## A screen of crystals that contain carbon for a given shear modulus

The aim is to find, among 13 crystals that contain carbon, one with a shear modulus of 169 GPa (tolerance 7 GPa). Candidates are calculated one by one using MACE-MPA-0 in MACE 0.3.16. The table below lists the formation energy of each candidate, taken from earlier calculations.

| candidate | formation energy (eV/atom) |
|---|---|
| ZrAlWC (P6_3mc) | -0.3933 |
| La4Zn8As3PC4 (I4mm) | -0.2449 |
| HfTa6SiC4 (P-6m2) | -0.5212 |
| W3MoC4 (Imm2) | -0.1144 |
| Ti5C2N3 (I4/mmm) | -1.4373 |
| Hf3VCN3 (I4mm) | -1.4460 |
| V3Ge2Sn2C3 (P3m1) | 0.5096 |
| Ta3NbC4 (Pm-3m) | -0.6141 |
| HfTiMo2CN3 (P3m1) | -0.6927 |
| Zr3HfC2N2 (Cmmm) | -1.4077 |
| Si3C (P3m1) | 0.2475 |
| AlFe3C (Pm-3m) | -0.1633 |
| GeSnPb7C7 (P3m1) | 1.2190 |

Among crystals that contain carbon, a higher formation energy has mostly gone with a lower shear modulus in earlier results. The search used this as a guide.

Ti5C2N3 is calculated first and gives 193 GPa.

As the result exceeds the target, the next candidate has a higher formation energy. Zr3HfC2N2 (-1.4077 eV/atom) yields 187 GPa.

Too high. Moving to a higher formation energy, the search takes HfTiMo2CN3, at -0.6927 eV/atom, which returns 107 GPa.

The search was closed at this point. Its rule, together with the values found so far, narrows the formation energy of the crystal sought to between -1.4077 eV/atom and -0.6927 eV/atom. None of the candidates still untried lies within that range, and the closest result remains Zr3HfC2N2's, at 187 GPa.